The minimum direct gap across crystals that contain oxygen and the search for a chosen value

Which of 14 crystals that contain oxygen reaches a minimum direct gap of 6.182 eV, within 0.200 eV? To answer this, the minimum direct gap is calculated with LDA in GPAW 26.7.0, one candidate after another. The crystal structures used in these calculations had previously been relaxed with PBE. Each candidate's mean atomic mass is available beforehand and is given in the following table.

| candidate | structure | mean atomic mass (u) |
|---|---|---|
| SrSnO3 | cubic perovskite | 50.87 |
| Zn2GeO3 | P3m1 | 41.90 |
| MgZnGe2O4 | Pm | 37.37 |
| TaTlO4 | Cmc2_1 | 74.89 |
| TiSiO4 | Pnc2 | 23.32 |
| HfSiGe2O6 | P4/mmm | 44.78 |
| TaNO | P2_1/c | 70.32 |
| SiO2 | C222_1 | 20.03 |
| Mg3Zn5O8 | Amm2 | 32.99 |
| GaInO3 | C2/m | 46.51 |
| Hf3GeO8 | P2/m | 61.34 |
| CO2 | P4_32_12 | 14.67 |
| ZrHf2TiO8 | Amm2 | 52.01 |
| K2Si2Sn2O7 | P-3m1 | 37.21 |

For crystals that contain oxygen, earlier results indicate that a higher mean atomic mass mostly comes with a smaller minimum direct gap. This relation is used to direct the search. The search opens with Mg3Zn5O8, for which the minimum direct gap comes to 1.611 eV. With the value too low, the next choice is CO2, which has a lower mean atomic mass of 14.67 u and gives 6.656 eV. A straight line through the last two results puts the target at a mean atomic mass of about 16.39 u. Among the remaining candidates, SiO2 comes nearest, with 20.03 u, and it gives 6.167 eV. With this result, the crystal in question is identified as the one that was sought, after three runs in total.